For LiMg2Sn (Cm), the shear strain between [100] and [010] is sought at which the Fermi velocity equals 8.956 ×10⁵ m/s to within 0.003 ×10⁵ m/s. Each run uses LDA in VASP 6.6.1. Calculations are available only at 0, +1.5, +3 and +4.5 %.

The search begins at 0 %, with a result of 8.961 ×10⁵ m/s. Settings on only one side remain after the first run, at an extreme setting, returned a value that is too high. Running +1.5 % next gives 8.947 ×10⁵ m/s. None of the available settings gives a result within the tolerance. The target 8.956 ×10⁵ m/s lies between the results of the neighbours 0 % and +1.5 %. The closer one is 0 %, at 8.961 ×10⁵ m/s. A linear estimate places the target at about +0.5 %.